At which strain along [1-100] under uniaxial stress does the transverse strain of BaTiO3 (P6_3/mmc) reach -0.46 %, within 0.05 %? Calculations with PBE in the unnamed plane-wave code answer this. We are restricted to runs at -2, -1, +1 and +2 %.

The first run, at -1 %, gives 0.24 %. It is known that a crystal that is stretched in one direction usually shrinks across it. Since the value so far is too high, this points the search toward +2 %, and that setting gives -0.46 %. This meets the target of -0.46 % within the tolerance, and the search ends.